Finding the strain along [1-100] under uniaxial stress that gives ScInB2O6 (R-3) a chosen transverse strain

The question now is at which strain along [1-100] under uniaxial stress the transverse strain of ScInB2O6 (R-3) reaches 0.38 %, to within 0.08 %. I answer it with PET-MAD-S 1.6 calculations in UPET. The runs I have available cover -2.4, -1.2, +1.2 and +2.4 % and nothing in between.

The first run, at −2.4 %, gives 0.86 %. So far the result is too high, and I know that a crystal that is stretched in one direction usually shrinks across it. That points me to −1.2 %. It gives 0.43 %. This is near enough to 0.38 %, and the search is finished.